The volume per atom of In6AsP5 (Cm) is to reach 26.27 Å³, within 0.02 Å³, by a suitable choice of strain along [001] under uniaxial stress. Calculations with PET-MAD-S 1.6 in UPET find it. The search is restricted to -2, -1, 0, +1 and +2 %, since no other settings can be run.

Run 1, at 0 %, gives 26.15 Å³. With the value too low and given that stretching a crystal usually gives it more volume, the search moves to +1 %. Result: 26.27 Å³. Close enough to 26.27 Å³, within the tolerance. Done.